We sought the biaxial strain in the (001) plane at which the minimum direct gap of SiGeSn2O8 (Pmmm) reaches 0.79 eV within 0.03 eV, using PBEsol calculations in VASP 6.6.1. Calculations are available only at the following settings: -1, 0, +1 and +2 %.

The first setting, 0 %, gives a value of 1.04 eV.

As the result lies above the target and a single run does not indicate which way to proceed, we tried +1 %, which gives 0.88 eV.

A straight line through the last two runs reaches the target at about +1.6 %. The nearest available setting, +2 %, gives 0.72 eV.

Neither +1 % nor +2 %, although adjacent and bracketing the target of 0.79 eV, yields a result within the tolerance. The closest is obtained with +2 %, at 0.72 eV. A linear estimate between the two results gives about +1.6 % for the point at which the target would be met.